Which thickness of a film with (11-20) faces gives the wanted ionisation energy for AlTlAsP (P3m1)

This search looks for the thickness of a film with (11-20) faces that gives AlTlAsP (P3m1) an ionisation energy of 5.466 eV. The tolerance is 0.020 eV. Each run uses HSE06 in VASP 6.6.1. Relaxation of the structures was done first, with r2SCAN. The search is limited to 6.2, 8.2, 10.3 and 12.3 Å. Runs cannot be made at any other setting.

The first run is at 12.3 Å. It gives 5.122 eV.

The first run used the setting at one end of the range. Its value was too low. Only settings on one side remain. The next run uses 8.2 Å. It gives 5.476 eV. The result meets the target of 5.466 eV within the tolerance. The search stops after two runs.